## Tuning the mean nearest-neighbour distance of Y2Al8Co (P4/mmm) through the pressure

The pressure is varied until the mean nearest-neighbour distance of Y2Al8Co (P4/mmm) lies within 0.006 Å of 2.640 Å. The mean nearest-neighbour distance is obtained with PBE in the unnamed plane-wave code. Only the settings 0, 5, 10 and 15 GPa are available for calculation.

A first calculation at 0 GPa gives 2.750 Å. The last result was too high. The relevant physical fact is that pressure usually brings the atoms closer together. Accordingly, 5 GPa was chosen next. This run gave 2.705 Å. From a straight line through the last two results, the target lies at about 12.2 GPa. The next run is at 10 GPa and gives 2.668 Å. A linear estimate from the last two runs places the target near 13.8 GPa. The run at 15 GPa, the nearest available setting, gives 2.637 Å. This is within the tolerance. The search is complete.